Determination of the biaxial strain in the (110) plane at which GaAs (zinc blende) attains a given minimum optical phonon frequency

Calculations with MACE-MPA-0 in MACE are used to determine the biaxial strain in the (110) plane at which the minimum optical phonon frequency of GaAs (zinc blende) equals 243 cm⁻¹, within 1 cm⁻¹. Only a limited set of settings is available for the calculations, namely -1.5, -0.75, +0.75 and +1.5 %.

The search is begun at -1.5 %, where 252 cm⁻¹ is found. The first run is made at an extreme setting and yields a value that is too high. The remaining settings all lie on one side of it, so +0.75 % is chosen next. The result is 243 cm⁻¹. The required value, 243 cm⁻¹, is reproduced within the tolerance, and the search is concluded.